We search 11 crystals that contain aluminium for a band gap of 1.768 eV, within 0.100 eV. Each candidate is calculated in turn with PBE in SIESTA 5.4.2. A separate relaxation with PBEsol gave the crystal structures used here.

We already know the mean atomic mass of every candidate. The values are listed here.

```
candidate          mean atomic mass (u)
GaAl3N4 (P6_3mc)                   25.8
AlGa2In3N6 (P31m)                  49.6
Ti2AlN (P6_3/mmc)                  34.2
AlFe2Co (P4/mmm)                   49.4
Al2GaInO6 (Cm)                     33.5
Al4Ga3InN8 (Pm)                    34.0
InAlN2 (Cmmm)                      42.5
Al5InAs3P3 (P1)                    47.3
AlIn3Sb3N (R3m)                    93.8
Al2CoAg (P4/mmm)                   55.2
AlGaIn6N8 (Cm)                     56.1
```

In earlier results for crystals that contain aluminium, the mean atomic mass and the band gap mostly move in opposite directions. A higher mean atomic mass thus points to a smaller band gap. This guides the choice. For Al4Ga3InN8, the first candidate, the band gap is 2.358 eV. The value exceeds the target. A higher mean atomic mass is called for. InAlN2 has 42.5 u and gives 1.712 eV. This is the crystal that was looked for. The search took two runs.